The question taken up next concerns GaP (zinc blende): which share of P replaced by N gives it a volume per atom of 11.334 Å³, to within 0.400 Å³? It is settled by calculations with PBEsol in VASP. Calculations are available at 0, 25, 50, 75 and 100 % and at no other settings.

The first run, at 50 %, gives 15.371 Å³. This is too high. Since a single run does not show in which direction to move, a second run is made at 100 %. It gives 11.361 Å³. With this result inside the tolerance, the search stops here, having taken two runs.